### Share of P replaced by As as a control of the volume per atom in GaP (zinc blende)

We determine the share of P replaced by As at which the volume per atom of GaP (zinc blende) reaches 20.79 Å³, within 0.10 Å³, using PET-OMAD-S calculations in UPET 0.3.1. Calculations are available only at 0, 25, 50, 75 and 100 %.

We begin at 50 %, which gives 21.37 Å³. The result lies above the target. To establish the direction, a second run at 25 % is needed, and it gives 20.72 Å³. The result meets the target of 20.79 Å³ within the tolerance, ending the search after two runs. By interpolating between the runs, we estimate that exactly 20.79 Å³ corresponds to about 27.7 %.